The aim is to find the biaxial strain in the (0001) plane at which GaInSbN (R3m) has a mean nearest-neighbour distance of 2.2080 Å, within 0.0010 Å. Method: PBEsol in SIESTA. The search is limited to -1, 0, +1 and +2 %, as runs at other settings are not possible.

Starting at 0 % gives 2.2009 Å. The current value is too low. It is known that stretching a crystal usually moves its atoms apart. This points to +2 %, and the run there gives 2.2147 Å. The last two results, joined by a straight line, hit the target at about +1.0 %. A run at +1 %, the nearest setting, gives 2.2077 Å. Close enough to the target. Search finished after three runs.